Selection of crystals that contain zinc by minimum direct gap

Among 9 crystals that contain zinc, one with a minimum direct gap of 1.12 eV, within 0.10 eV, was sought. Candidates were calculated one after another with LDA, using Quantum ESPRESSO. All crystals were taken in structures that had already been relaxed with PBE.

For all candidates, the mean atomic mass was known beforehand:

```
candidate    structure  mean atomic mass (u)
ZnS2              Pa-3                 43.17
ZnSO4            F-43m                 26.91
MgZn2CdTe4          Cm                 97.23
Zn3SiO5         P4/nmm                 33.80
ZnS               P3m1                 48.72
Cs2ZrZn3F12       R-3m                 43.40
Zn4TeSe3         P-43m                 78.25
MgZnAl4O8        F-43m                 23.26
ZnSiN2            R-3m                 30.37
```

The choice of candidates followed earlier results for crystals that contain zinc, in which a higher mean atomic mass mostly came with a smaller minimum direct gap. First, MgZnAl4O8 was taken, giving a minimum direct gap of 4.25 eV. Too high. The search moved to a higher mean atomic mass and chose Zn4TeSe3, at 78.25 u, which gave 0.70 eV. To raise the value, ZnS was calculated next, its mean atomic mass being 48.72 u and thus lower. The result was 1.76 eV. After three runs, the search ended without a match. The results so far and the rule that guided the search placed the mean atomic mass of the wanted crystal between 48.72 u and 78.25 u, but none of the untried candidates fell in that range. The closest result was that of Zn4TeSe3, at 0.70 eV.